## Tuning the in-plane stress of NbC (rock salt) by biaxial strain in the (001) plane

This entry tracks a search for the biaxial strain in the (001) plane that brings the in-plane stress of NbC (rock salt) to -14.31 GPa, within 1.00 GPa, using PBEsol calculations in Quantum ESPRESSO 7.5. Calculations are available only at the following settings: -1.6, -0.8, +0.8 and +1.6 %.

The first run, at +0.8 %, gives 5.78 GPa. The value so far is too high. Since more stretching needs more tensile stress, the next setting to try is -1.6 %, which gives -13.66 GPa. This is within the tolerance of the target, so the search stops here after two runs.